# Control of transverse strain in ZnTe (P6_3mc) by strain along [0001] under uniaxial stress

At which strain along [0001] under uniaxial stress does the transverse strain of ZnTe (P6_3mc) reach 0.25 %, within 0.02 %? This is answered by calculations with PBEsol in GPAW. Only the settings -1, -0.5, +0.5 and +1 % can be computed.

We begin at +1 %, which yields -0.22 %. Result so far: too low. Physical basis for the next step: a crystal that is stretched in one direction usually shrinks across it. Next setting: -0.5 %, giving 0.12 %. A linear estimate gives about -1.07 %. The next run uses the nearest available setting, -1 %, and yields 0.24 %. Since this value is within the tolerance, no further run is needed. In total, the search took three runs.